Using HSE06@PBE in GPAW, the number of layers is varied until the minimum direct gap of CdCl2 (R-3m) lies within 0.020 eV of 4.927 eV. All calculations start from structures previously relaxed with r2SCAN+D3(BJ). The available settings were limited to 1, 2, 3 and 5 layers.

The first run, at 2 layers, gives 5.094 eV. The result lies above the target. To find out which way to move, the next run is made at 5 layers, which gives 4.938 eV. This is within the tolerance, and the search ends after two runs.